At which biaxial strain in the (110) plane does the strain normal to the plane of RuSn2 (I4/mcm) reach 1.506 %, within 0.100 %? This is answered here by calculations with HISS in the unnamed plane-wave code. For reference, the available settings are -2, -1, +1 and +2 %, and no others.

At -1 %, the first calculation yields 0.710 %. The value so far is too low. Since a crystal that is stretched in a plane usually gets thinner across it, the next run moves to -2 %, which gives 1.458 %. With 1.458 % at -2 %, the target is met.